At which thickness of a film with (0001) faces does the density of states near the Fermi level of TaSi2 (P6_222) come to 0.878 states/eV per atom, within a tolerance of 0.020 states/eV per atom? Calculations with PBE, carried out in VASP, are used to answer this. Runs were possible at 6.6, 11, 15.4 and 19.8 Å only, and the discussion below is confined to these settings.

The search begins at 11 Å, where the result is 0.742 states/eV per atom. This value is below the target, and a single run does not reveal in which direction the setting should change. A second calculation is therefore made at 6.6 Å, giving 0.880 states/eV per atom. The deviation from the target is within the tolerance. The search is accordingly complete after two runs.